### Finding the biaxial strain in the (0001) plane at which ZnS (wurtzite) reaches a target density

The aim of this numerical experiment is to find the biaxial strain in the (0001) plane at which the density of ZnS (wurtzite) reaches 4.145 g/cm³, within 0.007 g/cm³, using PET-OMat-S calculations in UPET. Only the settings -2.4, -1.6, -0.8 and 0 % are admissible in the runs, which means that the search proceeds over these values alone.

At 0 %, the starting point of the search, the result is 4.000 g/cm³.

As the current result is too low and stretching a crystal usually lowers its density, the search continues on the side this indicates, with -1.6 %. That run gives 4.093 g/cm³.

Fitting a straight line to the last two results suggests a setting of about -2.49 %. The run at -2.4 %, which is closest to this estimate, gives 4.141 g/cm³.

The result therefore agrees with the target of 4.145 g/cm³ within the tolerance, and no further runs are needed.